At which biaxial strain in the (111) plane does the in-plane stress of Si (diamond) reach 2.09 GPa, within 0.40 GPa? This is answered with LDA calculations in GPAW 26.7.0. Runs are available only at -2, -1, +1 and +2 %.

Run 1 at -2 % yields -4.71 GPa.

More stretching needs more tensile stress. With the value too low, the next run uses +1 % and gives 2.15 GPa.

This meets the target. Result: +1 %, 2.15 GPa, after two runs.